The ionisation energy of ZrHfSiGeTe8 (single layer) is calculated at several values of strain along a shortest lattice vector under uniaxial stress with HSE06@PBE in GPAW 26.7.0, until it reaches 5.097 eV to within 0.004 eV. The crystal structures were relaxed beforehand with PBE. The settings open to calculation are limited to -1, 0, +1 and +2 %.

The initial calculation, at 0 %, returns 5.013 eV. The result falls short of the target, and a second point is needed to see which way to go. At +1 % the value is 5.095 eV. This meets the target within the tolerance, so the search is complete after two runs.